**KLaC2O6 (Pmn2_1): finding the share of C replaced by Si that gives a chosen density**

The aim here is to find the share of C replaced by Si that gives KLaC2O6 (Pmn2_1) a density of 3.319 g/cm³, within 0.006 g/cm³. I ran the calculations with SevenNet-0 in SevenNet 0.13.0. Runs can be done at 0, 25, 75 and 100 % and at no other setting.

At 75 %, the first run gave 3.330 g/cm³.

The result lies above the target, but one run says nothing about the direction, so I added a run at 25 %. That gave 3.451 g/cm³.

The last step went the wrong way, so I tried 100 %, on the other side. It gave 3.315 g/cm³.

Since this lies within the tolerance, no further runs were needed. The search took three runs in total.

Interpolating between the runs, I estimate that exactly 3.319 g/cm³ would be reached at about 93.3 %.